The question is which of 12 crystals that contain magnesium has a shear modulus of 46.21 GPa, within 4.00 GPa. It is answered by calculating the shear modulus of the candidates one by one, with optB88-vdW in SIESTA. For each candidate, the volume per atom has been calculated before. The values are as follows.

```json
[
  {"candidate": "Mg3ZnO4", "structure": "Cmmm", "volume per atom (Å³)": 9.75},
  {"candidate": "LiMgBi", "structure": "P4/nmm", "volume per atom (Å³)": 23.81},
  {"candidate": "Mg2Ge", "structure": "antifluorite", "volume per atom (Å³)": 22.08},
  {"candidate": "Mg4Se3S", "structure": "Pm-3m", "volume per atom (Å³)": 20.37},
  {"candidate": "Mg3ZnO4", "structure": "R-3m", "volume per atom (Å³)": 9.74},
  {"candidate": "Mg3Se2S", "structure": "I-4m2", "volume per atom (Å³)": 25.80},
  {"candidate": "Mg4SiPbO8", "structure": "F-43m", "volume per atom (Å³)": 11.20},
  {"candidate": "Mg3ZnO4", "structure": "P4/mmm", "volume per atom (Å³)": 9.75},
  {"candidate": "LiMgSb", "structure": "P4/nmm", "volume per atom (Å³)": 22.10},
  {"candidate": "Mg2Sn", "structure": "antifluorite", "volume per atom (Å³)": 26.28},
  {"candidate": "Mg4SiSnO8", "structure": "F-43m", "volume per atom (Å³)": 10.81},
  {"candidate": "LiMgAgSn", "structure": "F-43m", "volume per atom (Å³)": 19.29}
]
```

From earlier results it is known that, for crystals that contain magnesium, the shear modulus is mostly lower when the volume per atom is larger. This rule, which is limited to crystals that contain magnesium, is followed here.

The search is started with LiMgSb. Its shear modulus comes out as 26.27 GPa. The value is too low. The next candidate is therefore Mg4Se3S, whose volume per atom of 20.37 Å³ is smaller, and 46.02 GPa is found for it. Since the result is close enough to the target, 46.21 GPa, this crystal is taken as the answer.